**A crystal with a chosen volume per atom among crystals of space group P6_3mc**

Which of 14 crystals of space group P6_3mc has a volume per atom of 9.8 Å³, within 1.0 Å³? Runs with r2SCAN+D3(BJ) in the unnamed plane-wave code test one candidate at a time.

The table gives the known mean atomic mass of each candidate.

```
candidate   mean atomic mass (u)
ZnIn2S4                    60.47
VBiC2                      70.99
BiTeBr                    138.83
BiTeF                     118.53
BiTeI                     154.49
Hg3AsSe3SI                119.17
CuCSN                      30.41
BiTeCl                    124.01
In2SeS                     85.17
SiC                        20.05
SnS2                       60.94
MoTeS                      85.20
GaInS2                     62.17
MoN                        54.98
```

Earlier results for crystals of space group P6_3mc show a trend. Those with a higher mean atomic mass mostly have a larger volume per atom. This guides the choice of candidates.

1. First candidate: In2SeS. Its volume per atom comes out at 28.1 Å³.
2. The last result is too high, so the search moves to a lower mean atomic mass. SiC (20.05 u) gives 10.2 Å³.

The result is within the tolerance. This crystal is the answer. The search took two runs.